Screening crystals of four elements for a crystal with a given transverse speed of sound

Which of 16 crystals of four elements has a transverse speed of sound of 4.2 km/s, within 0.1 km/s? We answer this by calculating candidates one by one with PBEsol in the unnamed plane-wave code. Earlier calculations give the volume per atom for every candidate, as listed in the following table.

| candidate | volume per atom (Å³) |
|---|---|
| RbSr2AsBr2 (P-6m2) | 34.2 |
| K2TaBiO6 (P4/mmm) | 13.6 |
| ZrSi3Ge2O12 (P1) | 14.1 |
| TaNbCN (Pmm2) | 10.9 |
| Al3CoNiRu (P4mm) | 12.1 |
| Ba2LaTaO6 (C2/m) | 15.8 |
| La4C4SO3 (Cm) | 18.4 |
| Cd2Sn2AsP3 (C2) | 25.7 |
| Ca6SiBiN2 (Fm-3m) | 22.0 |
| Zn6Te3Se2S (P3m1) | 24.6 |
| Al2In2BiP3 (Amm2) | 25.4 |
| Mg2Zn2Te3Se (R3m) | 29.0 |
| CrIn2TeO8 (Cmmm) | 11.7 |
| TiTaNb2C4 (P2/m) | 10.7 |
| Mg6TeSeS4 (P3m1) | 24.7 |
| Zn6TeSe3S2 (P2) | 20.0 |

For crystals of four elements, a larger volume per atom mostly goes with a lower transverse speed of sound, as earlier results show. We use this to choose among the candidates.

1. The search opens with K2TaBiO6, whose transverse speed of sound is 3.8 km/s.
2. The value lies below the target, so the next candidate should have a smaller volume per atom. We choose TiTaNb2C4 (10.7 Å³) and obtain 4.9 km/s.
3. From a linear estimate based on the last two candidates, a volume per atom of about 12.5 Å³ should meet the target. The nearest remaining crystal is Al3CoNiRu, with 12.1 Å³, and its result is 4.0 km/s.
4. The result is too low. Following the rule of thumb, we pick TaNbCN, which has a smaller volume per atom of 10.9 Å³, and obtain 4.2 km/s.

This crystal is the one we were looking for, found after four runs.